This search looked among 8 crystals of space group I-42m that contain tellurium for one with a band gap of 2.286 eV, within 0.070 eV. Candidates were calculated one after another using mBJ in VASP. All crystal structures came from an earlier relaxation with r2SCAN. Known values of mean atomic mass for the candidates are listed below.

```json
[
  {"candidate": "Cu2HgSiTe4", "mean atomic mass (u)": 108},
  {"candidate": "CdCu2SiTe4", "mean atomic mass (u)": 97},
  {"candidate": "NaZn2AlTe4", "mean atomic mass (u)": 86},
  {"candidate": "CdCu2SnTe4", "mean atomic mass (u)": 109},
  {"candidate": "Zn2AlAuTe4", "mean atomic mass (u)": 108},
  {"candidate": "Zn2AlAgTe4", "mean atomic mass (u)": 97},
  {"candidate": "ZnCu2SiTe4", "mean atomic mass (u)": 91},
  {"candidate": "Zn4TeSe2S", "mean atomic mass (u)": 72}
]
```

Earlier results for crystals of space group I-42m that contain tellurium showed that those with a higher mean atomic mass mostly had a smaller band gap. This guided the choice of candidates. First, CdCu2SiTe4 was calculated, giving 0.901 eV. The result was below the target, and the next candidate was chosen with a lower mean atomic mass. This was NaZn2AlTe4 (86 u), which gave 2.277 eV. With this, the crystal matching 2.286 eV had been found, after two runs.